Selection by elastic constant C11 from crystals that contain cadmium

For 15 crystals that contain cadmium I look for an elastic constant C11 of 99 GPa, allowing 4 GPa. The elastic constant C11 is calculated in SIESTA with PBE, one candidate after another.

From earlier calculations, the candidates have the volumes per atom shown here.

```
candidate      structure  volume per atom (Å³)
Cd3Ni         Cu3Au type                  17.6
Cd3SiO             Pm-3m                  19.5
BaCd2As2           P-3m1                  28.0
CdGeN2              P3m1                  14.3
LiCd2Ge            F-43m                  19.7
Cd3Pd         Cu3Au type                  19.0
Zn4CdS5            I-4m2                  21.0
NaCdP             P6_3mc                  25.6
CaCdGeSe3            P-6                  27.7
ZnCd2Te3           I-4m2                  34.4
Mg3Zn2CdSe6         P3m1                  26.8
ZnCdO2               R3m                  14.6
CdSe         zinc blende                  29.9
ZnCd2             I4/mmm                  19.9
InCd3         Cu3Au type                  23.6
```

Among crystals that contain cadmium, a larger volume per atom has mostly gone with a lower elastic constant C11 in earlier results. I let this guide which candidate to try.

For Cd3Ni, the first candidate, the result is 118 GPa.

The value exceeds the target. Next comes ZnCd2, with a larger volume per atom of 19.9 Å³, and it gives 72 GPa.

A straight line through the last two results puts the target at a volume per atom of about 18.6 Å³. Of the candidates left, Cd3Pd comes nearest with 19.0 Å³, and it gives 107 GPa.

Since the result lies above the target, I choose a candidate with a larger volume per atom. It is LiCd2Ge (19.7 Å³), and the result is 45 GPa.

To bring the value up I take Cd3SiO, whose volume per atom of 19.5 Å³ is smaller. It yields 97 GPa.

That meets the target: Cd3SiO gives 97 GPa, after five runs in all.